Among 11 crystals with the zinc-blende structure, I looked for one with a Young's modulus of 122 GPa, give or take 5 GPa. Each candidate was calculated separately with PET-OMat-S in UPET.

Earlier calculations give the following volume per atom for the candidates:

\begin{tabular}{lr}
\hline
candidate & volume per atom (Å³) \\
\hline
GeC & 12.2 \\
BeSe & 17.4 \\
AlP & 20.9 \\
YSb & 42.1 \\
GaAs & 23.8 \\
HgTe & 37.1 \\
FeN & 9.4 \\
BeTe & 22.7 \\
AlAs & 23.6 \\
ZnS & 20.2 \\
GaP & 20.9 \\
\hline
\end{tabular}

Among crystals with the zinc-blende structure, the earlier data show volume per atom and Young's modulus mostly moving in opposite directions: a larger volume per atom usually means a lower Young's modulus. The choice of candidates follows that. First up: GaAs, with a Young's modulus of 95 GPa. Too low means going to a smaller volume per atom. For AlP (volume per atom 20.9 Å³) the result is 120 GPa. It's within the tolerance, so this is the one. Total: two runs.